### Share of Os replaced by Fe as a control on the volume per atom of In3Os (P4_2/mnm)

Our target is a volume per atom of 21.233 Å³ for In3Os (P4_2/mnm), within 0.090 Å³. We vary the share of Os replaced by Fe and calculate each setting with PBEsol in GPAW. Here the calculation accepts only a few settings, namely 0, 25, 50 and 100 %.

Our first setting is 100 %. It gives 20.318 Å³. Our first choice is the setting at one end of the range, and the result is too low. Only one side is left to search. We continue with 25 %, which gives 21.717 Å³.

We fit a straight line to the last two runs and read off about 51 %. The run at 50 %, nearest to that, gives 21.256 Å³. This is within the tolerance, so the search stops here.

The table below lists every run described above, in the order in which we made them.

```
share replaced (%)  volume per atom (Å³)
100                               20.318
25                                21.717
50                                21.256
```